This part of the data set looks for a crystal among 9 crystals of space group P-3m1 whose density of states near the Fermi level is 0.15 states/eV per atom, to within 0.01 states/eV per atom. Candidates are calculated one after the other with AM05 in SIESTA 5.4.2. Earlier calculations give the volume per atom of each candidate, and these values are listed in the following table.

\begin{tabular}{lr}
\hline
candidate & volume per atom (Å³) \\
\hline
NbMoN2 & 10.2 \\
SrZn2Sb2 & 26.8 \\
NiRu2 & 12.5 \\
Cu4AgS4 & 16.4 \\
CaAl2Si2 & 20.6 \\
Al3Pt2 & 15.9 \\
Al3Ag & 16.0 \\
NaCu4S4 & 16.3 \\
AgAu3 & 16.9 \\
\hline
\end{tabular}

Among crystals of space group P-3m1, earlier results indicate that a larger volume per atom mostly goes with a lower density of states near the Fermi level, so the search was steered by the volume per atom of each candidate.

The search begins with Al3Pt2, and the calculation gives 0.17 states/eV per atom. The result is too high. A crystal with a larger volume per atom is chosen next, namely Al3Ag, with 16.0 Å³, and the calculation gives 0.33 states/eV per atom. The result for Al3Ag moved away from the target, against the rule of thumb, which shows that the volume per atom is not all that matters. The search continues from here. To bring the value down, the search turns to AgAu3, which has a larger volume per atom of 16.9 Å³. Its result is 0.27 states/eV per atom. Since the value lies above the target, the search moves to a larger volume per atom and takes CaAl2Si2 (20.6 Å³), which yields 0.15 states/eV per atom. This crystal is the one that was looked for, and the search stopped here.